**Finding the biaxial strain in the (11-20) plane that gives Al7Pt3WMo (P312) a target density**

We determine, through calculations with r2SCAN in VASP, the biaxial strain in the (11-20) plane at which the density of Al7Pt3WMo (P312) equals 9.90 g/cm³ within 0.02 g/cm³. Only the settings -4.5, -3, -1.5 and 0 % were available for the calculations, and any answer must be drawn from them.

A first calculation at 0 % gives 9.74 g/cm³. The value so far was too low. Because stretching a crystal usually lowers its density, the next run used -1.5 %, which gave 9.89 g/cm³. That is close enough to the target of 9.90 g/cm³, and the search is complete after two runs.